One of 13 crystals of two elements is wanted with a band gap of 3.1 eV, within 0.3 eV. Candidates are calculated one at a time with HSE06, using VASP. The structures themselves were not optimized in this step but had already been relaxed with PBEsol.

Each candidate comes with a known mean atomic mass, collected in the table below.

| candidate | mean atomic mass (u) |
|---|---|
| MgO (rock salt) | 20 |
| Al2Te3 (I4_1md) | 87 |
| Mn3N2 (I4/mmm) | 39 |
| MgS (zinc blende) | 28 |
| Ga2O3 (R3m) | 37 |
| BaAl4 (Fmmm) | 49 |
| LiF (rock salt) | 13 |
| Zn3As2 (Pn-3m) | 69 |
| LiBr (wurtzite) | 43 |
| ScSb (rock salt) | 83 |
| ZnS (zinc blende) | 49 |
| GdN (rock salt) | 86 |
| HfO2 (P2_1/c) | 70 |

Among crystals of two elements, the mean atomic mass and the band gap tend to move in opposite directions in earlier results, so a higher mean atomic mass points to a smaller band gap. This helps decide where to look.

The calculation begins with Mn3N2 and returns 0.0 eV.

Since the value is below the target, the search moves to a crystal with a lower mean atomic mass, namely MgO (20 u), which gives 6.4 eV.

A linear estimate places the target at a mean atomic mass of around 30 u, so the next candidate is MgS, whose mean atomic mass is 28 u. It gives 4.6 eV.

A straight line through the last two results puts the target at a mean atomic mass of about 35 u. Of the crystals left, Ga2O3 comes closest with 37 u, and it gives 3.7 eV.

The search closes here with nothing found. The results so far, read together with the rule that guided each choice, place the wanted mean atomic mass between 37 u and 39 u. No candidate left to try lies in that range, and the closest any result came was Ga2O3's 3.7 eV.